How the biaxial strain in the (001) plane controls the density of CoNi5Ir2Si8 (Pm)

We want the biaxial strain in the (001) plane at which CoNi5Ir2Si8 (Pm) has a density of 7.589 g/cm³, give or take 0.010 g/cm³. To find it we run PET-OMat-S calculations with UPET. Keep in mind, though, that runs are possible at 0, +1.5, +3 and +4.5 % and nowhere in between.

We start at 0 %, which gives 7.792 g/cm³. The value so far is too high, and since stretching a crystal usually lowers its density, the next setting to try is +3 %, which gives 7.589 g/cm³. That is close enough, and with two runs made the search is finished.